**How I picked one of the crystals that contain antimony for its density**

I searched 12 crystals that contain antimony for a density of 9.29 g/cm³, with a tolerance of 0.20 g/cm³, calculating one candidate at a time with r2SCAN in VASP 6.6.1. For each candidate I already had the mean atomic mass, shown in this table.

| candidate | structure | mean atomic mass (u) |
|---|---|---|
| Cu3SbS4 | Pmm2 | 55.08 |
| V3BiSb | R-3m | 96.71 |
| In3SbAsN | Cm | 92.52 |
| Al3InSb2As2 | Pmm2 | 73.64 |
| Ga2SbP | R3m | 73.05 |
| Pt7Sb | Fm-3m | 185.92 |
| Pt2Sb2PCl | P2_1 | 116.68 |
| Zn2Sn2SbAsP2 | P1 | 78.35 |
| Ga2BiSb | Pmm2 | 117.55 |
| InB3Sb2P2 | R3m | 56.59 |
| Al2Ga3InSb4As2 | C2 | 84.57 |
| TaSbO5 | Cmcm | 54.67 |

For crystals that contain antimony, earlier results show that those with a higher mean atomic mass mostly have a higher density, so I used that to guide the choice.

The first candidate is Pt7Sb, and its density comes out as 19.37 g/cm³. With the value too high, the next candidate is V3BiSb, with a lower mean atomic mass (96.71 u). It yields 8.79 g/cm³. To bring the value up, Pt2Sb2PCl is chosen for its higher mean atomic mass (116.68 u). Result: 9.32 g/cm³. This is the one, and the search ends here.